Density of MoSiGe (I4mm) as a function of biaxial strain in the (001) plane

PET-MAD-S 1.6 calculations in UPET locate the biaxial strain in the (001) plane that gives MoSiGe (I4mm) a density of 7.578 g/cm³, within 0.020 g/cm³. The setup permits calculations at 0, +1, +2 and +3 % and at no other settings.

The first run, at +3 %, gives 7.306 g/cm³. The current result is too low, and stretching a crystal usually lowers its density. The search therefore tries +2 % next and obtains 7.442 g/cm³. From the last two runs, a linear estimate gives about +1.0 %. The closest setting is +1 %, and it gives 7.579 g/cm³. This is close enough to 7.578 g/cm³ to meet the tolerance, so no further runs follow.